### Tuning the effective electron mass of YSc3O6 (R3) by strain along [0001] under uniaxial stress

For YSc3O6 (R3), the strain along [0001] under uniaxial stress giving an effective electron mass of 1.59 mₑ, within 0.01 mₑ, is located through PBE calculations in CP2K. The calculations used structures previously relaxed with PBEsol. Only the following settings are available for runs: 0, +0.8, +1.6 and +2.4 %.

A first calculation at +0.8 % yields 1.62 mₑ.

Above target, direction unknown. Next run at +2.4 %: 1.57 mₑ.

A straight-line estimate gives about +1.76 %. The nearest setting, +1.6 %, yields 1.59 mₑ.

This is close enough to 1.59 mₑ. The search is complete.